To determine the biaxial strain in the (110) plane that gives GaN (zinc blende) a minimum direct gap of 1.31 eV (within 0.03 eV), I performed calculations with LDA in GPAW. Calculations are available only at the following settings: 0, +1, +2 and +3 %.

The run at 0 %, with which I began, gives 1.84 eV. I began at one end of the range of settings, and the result there was too high. All remaining candidates lie on the opposite side, so the second run uses +2 %. It gives 1.49 eV. On a linear estimate from the last two runs, the target lies at about +3.0 %. The next run was therefore at +3 %, which is as close as the settings allow, and it gives 1.30 eV. That is close enough to 1.31 eV, and the search is complete.